Using SevenNet-l3i5 in SevenNet 0.13.0, we calculate the formation energy of candidates from a set of 12 crystals that contain aluminium, one at a time, until one lies within 0.050 eV/atom of −1.064 eV/atom. Earlier calculations give the mean nearest-neighbour distance for each of the candidates, as listed below.

| candidate | mean nearest-neighbour distance (Å) |
|---|---|
| AlIn6Sb7 (R3) | 2.81 |
| GaAlAs2 (P3m1) | 2.48 |
| Al4SbAs2P (P3m1) | 2.48 |
| AlInBSb3 (Cm) | 2.46 |
| AlIn4SbAs4 (Cm) | 2.62 |
| TiAlPtRu (P4mm) | 2.62 |
| Al2GaBi3 (Imm2) | 2.79 |
| AlInCu2O4 (P312) | 1.91 |
| YAlGaN3 (P2_1) | 1.97 |
| Al2Ga3AsP4 (R3m) | 2.38 |
| AlIr7 (I4/mmm) | 2.71 |
| ScZrHf3AlN2 (P3m1) | 2.45 |

For crystals that contain aluminium, earlier results suggest that the mean nearest-neighbour distance and the formation energy rise together: a larger mean nearest-neighbour distance mostly means a higher formation energy. The choice of candidate follows this rule. Our first candidate, AlIn6Sb7, gives a formation energy of −0.125 eV/atom. That is too high, so we move to a crystal with a smaller mean nearest-neighbour distance: ScZrHf3AlN2, at 2.45 Å. It gives −1.039 eV/atom. This is the crystal we were looking for, so the search stops here.